This section finds the pressure at which AlAs (zinc blende) has a band gap of 1.43 eV, within 0.01 eV. The runs use PBE+D4 in CP2K 2026.2. The available runs are limited to 0, 2, 4 and 6 GPa.

A first run is made at 4 GPa. The result is 1.39 eV.
This is too low. One run does not show which way to go. So a second run is made at 2 GPa. It gives 1.43 eV.
This is within the tolerance. The search ends here.